We go through 12 crystals of space group R-3m that contain platinum one at a time, computing the density with PBEsol in VASP, until one lands within 0.50 g/cm³ of 14.44 g/cm³.

The mean atomic mass is already known for every candidate:

\begin{tabular}{lr}
\hline
candidate & mean atomic mass (u) \\
\hline
MnAl2CoPt4 & 119 \\
CoPt & 127 \\
CePt & 168 \\
Co2PtRh & 104 \\
Fe2NiPt & 91 \\
ZnPtF6 & 47 \\
Pt4GeTe5 & 149 \\
Hf2FePt3 & 166 \\
MgPtO2 & 63 \\
Fe3PtSiS2 & 65 \\
Co3PtSiS2 & 66 \\
K4PdPt & 76 \\
\hline
\end{tabular}

For crystals of space group R-3m that contain platinum, earlier results link a higher mean atomic mass to a higher density in most cases. That guides which candidate comes next. First candidate: ZnPtF6. Its density comes out at 4.41 g/cm³. Too low. We pick Pt4GeTe5 with a higher mean atomic mass of 149 u and obtain 11.51 g/cm³. That is too low, so we move to a crystal with a higher mean atomic mass: CePt, at 168 u. It gives 14.85 g/cm³. Target reached: CePt gives 14.85 g/cm³, after three runs.